The aim is to find the strain along [1-100] under uniaxial stress at which CoNiRuSi6 (P3m1) has a transverse strain of -0.701 %, within 0.070 %. The runs use PBEsol in the unnamed plane-wave code. The possible settings are -2, -1, +1 and +2 %. Values between them were not calculated.

The first run is made at -1 %. The result is 0.348 %. The last result was too high. In general, a crystal that is stretched in one direction usually shrinks across it. This led to +2 % as the next setting, with a result of -0.697 %. The result lies within the tolerance. No further runs were needed.